Finding the pressure that gives CuSbSe2 (R3m) a chosen lattice parameter a

At which pressure does the lattice parameter a of CuSbSe2 (R3m) reach 4.115 Å, within 0.004 Å? This section answers the question with MACE-MPA-0 calculations in MACE 0.3.16. The runs can only be made at the following settings: 0, 0.5, 1 and 2 GPa.

The first run, at 0 GPa, gives 4.137 Å. To correct a value that is too high, we use the fact that pressure usually shortens the lattice parameters. This leads to 1 GPa, and the run gives 4.097 Å. Following a straight line through the last two points, the target should lie near 0.55 GPa. So the next run is at 0.5 GPa, the closest setting, and gives 4.116 Å. Since this is close enough to 4.115 Å, the search is complete.